# Search over biaxial strain in the (100) plane for a target mean nearest-neighbour distance in Na3BN2 (P2_1/c)

Using VASP with r2SCAN, we locate the biaxial strain in the (100) plane at which Na3BN2 (P2_1/c) reaches a mean nearest-neighbour distance of 1.8911 Å to within 0.0005 Å. The available settings are limited to -1.6, -0.8, 0, +0.8 and +1.6 %.

The search begins at 0 %, which gives 1.8899 Å. We know that stretching a crystal usually moves its atoms apart. As the present value is too low, the search continues with +1.6 % and obtains 1.8948 Å.

We narrow the range between 0 % and +1.6 % with a run at +0.8 %, which yields 1.8926 Å. Between 0 % and +0.8 %, two adjacent settings, the result passes the target of 1.8911 Å, but neither run lands within the tolerance. We report 0 % as the closest, with 1.8899 Å. Linear interpolation places the target at about +0.36 %.